# The volume per atom of Si2GeC (Pm) as a function of pressure: locating a target value

The question is at which pressure the volume per atom of Si2GeC (Pm) reaches 15.12 Å³, within 0.03 Å³. We answer it with PBEsol calculations in VASP. Each run must use one of the settings 0, 1.5, 3 and 4.5 GPa. Other settings are not available.

We begin with 0 GPa, which yields 15.31 Å³. Known from physics: pressure lowers the volume per atom. With the current value too high, the search moves to 3 GPa and obtains 14.95 Å³.

Drawing a straight line through the last two results, we expect the target near 1.6 GPa. The closest setting we can use is 1.5 GPa. It gives 15.13 Å³. This lies within the tolerance around the target of 15.12 Å³, so the search ends after three runs.